Which of 11 crystals of space group Pa-3 reaches a mean nearest-neighbour distance of 2.58 Å, within 0.02 Å? We compute candidates one by one using PET-OMat-S in UPET. The table below gives the mean atomic mass, known in advance, for each candidate.

```json
[
  {"candidate": "RuTe2", "mean atomic mass (u)": 118.76},
  {"candidate": "PdTe2", "mean atomic mass (u)": 120.54},
  {"candidate": "CoSb2", "mean atomic mass (u)": 100.82},
  {"candidate": "PtP2", "mean atomic mass (u)": 85.68},
  {"candidate": "BaSb2", "mean atomic mass (u)": 126.95},
  {"candidate": "MnSe2", "mean atomic mass (u)": 70.96},
  {"candidate": "PdP2", "mean atomic mass (u)": 56.12},
  {"candidate": "RhTe2", "mean atomic mass (u)": 119.37},
  {"candidate": "NiP2", "mean atomic mass (u)": 40.21},
  {"candidate": "AuHO2", "mean atomic mass (u)": 57.49},
  {"candidate": "PdSb2", "mean atomic mass (u)": 116.65}
]
```

Earlier results for crystals of space group Pa-3 show that those with a higher mean atomic mass mostly have a larger mean nearest-neighbour distance. This guides the choice of candidates.

We begin the search at NiP2, which yields 2.22 Å.

We need a higher value and turn to MnSe2, with a higher mean atomic mass of 70.96 u. It returns 2.41 Å.

Linear estimate: a mean atomic mass of about 98.47 u. Nearest remaining candidate: CoSb2 (100.82 u). Result: 2.57 Å.

That settles it. This crystal is the one sought, found after three runs.